## Determination of the biaxial strain in the (0001) plane at which PdPtSi (P-62m) attains a specified maximum zone-centre phonon frequency without LO shift

At which biaxial strain in the (0001) plane does the maximum zone-centre phonon frequency without LO shift of PdPtSi (P-62m) come to 389.4 cm⁻¹, to within 1.0 cm⁻¹? This is answered here by PBE calculations using the unnamed code. The available settings are restricted to -1.5, -1, -0.5 and 0 %.

Starting at 0 %, the calculation yields 369.7 cm⁻¹. At the outermost setting used in the first run, the value came out too low, which leaves only the settings on one side. Of these, -0.5 % is taken next and gives 376.3 cm⁻¹. From a straight line through the two latest points, the target is expected at about -1.49 %. A run at -1.5 %, the nearest possible setting, gives 390.1 cm⁻¹. The result agrees with the target, 389.4 cm⁻¹, to within the tolerance. The search is therefore stopped.